The aim is to find the biaxial strain in the (010) plane that gives AgHgPd2 (C2/m) a density of 12.76 g/cm³, to within 0.02 g/cm³. We run calculations with r2SCAN in the unnamed code to find it. Only the following settings are possible for the runs: -2, -1, 0, +1 and +2 %.

The first run is at 0 %. It gives 12.88 g/cm³.
The value so far is too high. We know that stretching a crystal usually lowers its density. So the next run used +2 %. It gave 12.66 g/cm³.
We draw a straight line through the last two results. It meets the target at about +1.1 %. So we run at +1 %, the closest available setting, and get 12.77 g/cm³.
That is close enough to the target of 12.76 g/cm³. The search stops here.